This section determines, by r2SCAN calculations in GPAW 26.7.0, the biaxial strain in the (11-20) plane that brings the Fermi velocity of BaSi2 (CdI2 type) to 5.79 ×10⁵ m/s within 0.01 ×10⁵ m/s. The set of permitted settings is restricted to -1.5, -0.75, 0, +0.75 and +1.5 %.

At -1.5 % the calculation yields 5.93 ×10⁵ m/s. With -0.75 %, the next run gives 5.87 ×10⁵ m/s. This setting was chosen because the first run, made at the outermost available setting, gave a value above the target, which leaves settings on one side only. From the last two runs a linear estimate gives about +0.25 %, so the next run is at 0 %, the nearest setting to it. It returns 5.81 ×10⁵ m/s. The last step fell short of the target. A run further along, at +0.75 %, yields 5.76 ×10⁵ m/s. Settings 0 % and +0.75 % are adjacent, and the target 5.79 ×10⁵ m/s falls between their results. Neither lies within the tolerance. Closest setting: 0 %, with 5.81 ×10⁵ m/s. Estimated setting for the target, by linear interpolation: about +0.30 %.